We search 13 crystals that contain cadmium for a Young's modulus of 28.7 GPa, within 3.0 GPa. Each candidate is calculated in turn with SevenNet-0 in SevenNet. Earlier calculations give the mean nearest-neighbour distance of each candidate. The table lists these values.

```
candidate,structure,mean nearest-neighbour distance (Å)
Mg2CdCu,Heusler,2.875
Cd7Te4Se2S,Cm,2.712
Cd4TeSeS2,Cm,2.634
ZnCd2HgS4,P3m1,2.498
ZnCd2TeSeS,Pmm2,2.585
MnCdSeS,Cm,2.509
CaMg2CdSe4,Cm,2.638
AlGa3Cd2S8,C2,2.332
MgZn4CdO6,R3,2.013
ZnCdSi2O6,C2/c,1.737
CdFe,P6/mmm,2.681
CdSiSbN,P3m1,2.069
Mg2Cd3SeS4,R3m,2.522
```

The choice follows a trend seen in earlier results for crystals that contain cadmium. Those with a larger mean nearest-neighbour distance mostly have a lower Young's modulus.

First comes CdFe. Its result is 55.5 GPa. The value exceeds the target. A larger mean nearest-neighbour distance is called for. Mg2CdCu has 2.875 Å and gives 29.7 GPa. The crystal matches the target within the tolerance. The search ends.